# Finding a crystal with a given band gap among crystals that contain lithium

The search ran over 10 crystals that contain lithium, looking for a band gap of 9.889 eV within 0.100 eV. Candidates were calculated one after another with PBE in FLEUR. We did not relax the structures in these runs. That had been done beforehand with LDA.

The table below gave the mean atomic mass of each candidate, known before the search started.

| candidate | mean atomic mass (u) |
|---|---|
| LiLaTi4Pb2O12 (I4/mmm) | 47 |
| Li2ICl (R-3m) | 44 |
| LiAlPbP2 (Pmmm) | 61 |
| LiAg3 (Cmmm) | 83 |
| Li2Zn2InSb (R3m) | 64 |
| LiCdAu2Pd4 (Pmmm) | 117 |
| Cs2LiSbBr6 (P4/mmm) | 87 |
| Li2MoSnO6 (R-3) | 32 |
| NaLi2As (Heusler) | 28 |
| LiF (rock salt) | 13 |

We relied on a trend from earlier results for crystals that contain lithium: a higher mean atomic mass mostly came with a smaller band gap.

The search began with Li2Zn2InSb, at 0.000 eV. The value was too low. Next came LiF, a crystal with a lower mean atomic mass (13 u), and it gave 9.955 eV. This was the crystal we wanted, so we stopped there.